**Finding the biaxial strain in the (001) plane at which HgI2 (P4_2/nmc) reaches a target mean nearest-neighbour distance**

To locate the biaxial strain in the (001) plane at which HgI2 (P4_2/nmc) attains a mean nearest-neighbour distance of 2.839 Å within 0.001 Å, we performed PBE+D3(BJ) calculations in Quantum ESPRESSO 7.5 at several settings. Within the present set of calculations, the setting can take only the values -2.4, -1.2, 0, +1.2 and +2.4 %, and values in between are not accessible.

Starting at −2.4 %, we obtain 2.827 Å.

As the current result is too low and stretching a crystal usually moves its atoms apart, the search continues on the side this indicates, with 0 %. That run gives 2.834 Å.

Fitting a straight line to the last two results suggests a setting of about +1.7 %. The run at +1.2 %, which is closest to this estimate, gives 2.839 Å.

The result therefore agrees with the target of 2.839 Å within the tolerance, and no further runs are needed.